For KLiTa2O6 (R32), the minimum direct gap depends on the pressure. The aim is a minimum direct gap of 2.552 eV, within 0.008 eV. We calculate it with PBE in CP2K 2026.2. Runs are possible at 0, 1.5, 3 and 4.5 GPa, and at no other setting.

The first run, at 4.5 GPa, gives 2.645 eV. The value from the first run is too high. That run used the outermost setting, so nothing lies further in that direction. We therefore turn to 3 GPa, and obtain 2.593 eV. Drawing a straight line through the last two points, we expect the target near 1.8 GPa. The run at 1.5 GPa, the nearest setting, gives 2.548 eV. The result is close enough to 2.552 eV. The search is complete after three runs.